At which shear strain between [110] and [001] does the minimum direct gap of ZnTe (zinc blende) reach 1.16 eV, within 0.01 eV? This question is answered by calculations with PBEsol in VASP. Each run must use one of the following settings: 0, +1.5, +3 and +4.5 %.

At 0 %, the calculation yields 1.24 eV. An initial value above the target, obtained at the limit of the range, left settings on only one side to try. Next was +3 %: 1.13 eV. A straight line through the last two runs reaches the target at about +2.2 %. The nearest available setting is +1.5 %, which gives 1.18 eV. The settings +1.5 % and +3 % are neighbours, and the target of 1.16 eV lies between their results, but neither result is within the tolerance. The closer of the two is +1.5 %, with 1.18 eV. A straight line between the two results reaches the target at about +2.1 %.